# A worked example: pressure and the maximum zone-centre vibration frequency of Bi2SO2 (Pnnm)

The task is to find the pressure at which Bi2SO2 (Pnnm) has a maximum zone-centre vibration frequency of 575 cm⁻¹. A result within 3 cm⁻¹ counts. We use r2SCAN in the unnamed plane-wave code. The available settings are 0, 4, 8, 12 and 16 GPa. No values in between can be computed here.

The first run is at 16 GPa. It gives 599 cm⁻¹. The first run sat at the edge of the available settings. Its result was too high, so every remaining candidate lies on one side. We try 8 GPa and get 569 cm⁻¹. Now the target is bracketed. It falls between the values at 8 GPa and 16 GPa. We run at 12 GPa, in between. The result is 585 cm⁻¹. Here we must stop. The results for 8 GPa and 12 GPa bracket the target of 575 cm⁻¹. Yet both miss the tolerance, and there is no setting between them. We report 8 GPa as the closest, with 569 cm⁻¹. Linear interpolation puts the target near 9.5 GPa.